## Finding the pressure that gives InCuH2O2 (P-4m2) a chosen volume per atom

The aim is to find the pressure at which InCuH2O2 (P-4m2) has a volume per atom of 10.317 Å³, within 0.040 Å³. The runs use PBE in GPAW 26.7.0. Calculations are available only at 0, 2, 4, 6 and 8 GPa.

At 0 GPa, the first result is 11.291 Å³. The last result was too high. In general, pressure lowers the volume per atom. This led to 2 GPa as the next setting, with a result of 10.942 Å³. A linear estimate from the last two runs puts the target near 5.6 GPa. The closest setting is 6 GPa, which gives 10.400 Å³. The target is still further on. The next run is made at 8 GPa. It gives 10.181 Å³. The search ended without a suitable setting. The settings 6 GPa and 8 GPa are neighbours, and the target lies between their results. Neither result is within the tolerance. The closest is 6 GPa, with 10.400 Å³. Linear interpolation places the target of 10.317 Å³ at about 6.8 GPa.